Search over biaxial strain in the (0001) plane for a prescribed mean nearest-neighbour distance in ZnCdSeS (P3m1)

The aim is to find the biaxial strain in the (0001) plane at which the mean nearest-neighbour distance of ZnCdSeS (P3m1) equals 2.458 Å to within 0.001 Å. Calculations were performed with PBE in VASP 6.6.1. Within this data set, the setting takes the values -1, 0, +1 and +2 % only.

The initial calculation at +1 % yields 2.450 Å. The value obtained so far is too low, and stretching a crystal usually moves its atoms apart. The search therefore moved to +2 %, where the result is 2.458 Å. This is within the tolerance, and the search ends after two runs.